### The density of crystals of space group Cm that contain selenium: a search for a target value

We have 9 crystals of space group Cm that contain selenium. We want one with a density of 6.11 g/cm³, give or take 0.09 g/cm³. Each candidate is calculated in turn, using PBE in VASP. To guide the choice, we use the mean atomic mass. It is known for all candidates, as listed below.

| candidate | mean atomic mass (u) |
|---|---|
| Al4TeSe2S | 53 |
| LuScTa2Se8 | 101 |
| In4TeSe2S | 97 |
| Tl3AsSe2S | 125 |
| Cs4Te5Se | 125 |
| ZnCd2Se2S | 80 |
| Zn5Te3Se2 | 87 |
| Ga4TeSe2S | 75 |
| CdPb4Te2Se3 | 143 |

Among crystals of space group Cm that contain selenium, a higher mean atomic mass mostly goes with a higher density. This guides our choice.

1. Candidate one is CdPb4Te2Se3, with a result of 7.76 g/cm³.
2. Too high, so the next pick has a lower mean atomic mass. That is LuScTa2Se8, at 101 u, and it comes out at 6.08 g/cm³.

That is our crystal. In total we made two runs.